## Films that contain lead screened for a target ionisation energy

The goal is an ionisation energy of 4.937 eV, within 0.100 eV, and the candidates are 14 films that contain lead. Calculations with HSE06@PBE in GPAW are done for one candidate at a time. The structures used here come from an earlier relaxation with PBEsol.

For each candidate, the band gap has been calculated before. These values are collected in the table below.

```
candidate        crystal structure                    film  band gap (eV)
SnPb2TeSe2(010)               Imm2                   6.2 Å           1.23
PbSe(001)                rock salt                  18.3 Å           1.04
Pb6TeSe2S3(100)               C2/m                  19.2 Å           0.61
Pb3TeSeS(110)                 I4mm                   9.3 Å           1.11
Mg2PbSe3(001)                    –  9 Å, Mg at the surface           0.85
SnPbTeSe(11-20)                R3m                   6.6 Å           0.69
PbTe(001)                rock salt                   9.6 Å           1.12
PbCO3(010)                    Pnma                   7.7 Å           5.13
PbCl2(010)                    Pnma                   4.5 Å           4.13
PbBrF(100)                  P4/nmm                   4.1 Å           4.45
Pb2SeS(110)                 P4/mmm                   9.0 Å           1.02
CaPbTeS(11-20)                   –   9 Å, S at the surface           2.09
CaPbTe2(11-20)                   –  9 Å, Te at the surface           1.97
PbF2(010)                     Pnma                   7.7 Å           5.70
```

The selection is guided by a trend seen in earlier results for films that contain lead: a larger band gap mostly comes with a higher ionisation energy.

A first calculation for PbBrF(100) gives an ionisation energy of 7.563 eV. The result is above the target. We therefore move to a crystal with a smaller band gap, namely SnPb2TeSe2(010) (1.23 eV), which gives 4.322 eV. A linear estimate puts the target at a band gap of about 1.84 eV. Of the remaining crystals, CaPbTe2(11-20) comes closest with 1.97 eV, and its calculation gives 4.941 eV. With this result, the search for a crystal near 4.937 eV is complete.